**Electron affinity of InS (single layer) as a function of biaxial strain in its plane**

For InS (single layer), we look for the biaxial strain in its plane at which the electron affinity equals 4.55 eV within a tolerance of 0.04 eV. The answer is found by running PBEsol+D3 calculations in SIESTA at several settings. The settings available for runs are 0, +1.5, +3 and +6 %, and each run uses exactly one of them.

The initial run is made at +3 % and gives 4.74 eV.
Being too high, this first value calls for a second run to find the direction. At +6 % the result is 5.09 eV.
According to a linear estimate based on the last two runs, the target is reached at about +1.4 %. The nearest available setting is +1.5 %, where the result is 4.56 eV.
This is within the tolerance of the target, so the search ended here after three runs.

All of the runs discussed so far are collected in the following table, in the order in which they were made.

| strain (%) | electron affinity (eV) |
|---|---|
| 3 | 4.74 |
| 6 | 5.09 |
| 1.5 | 4.56 |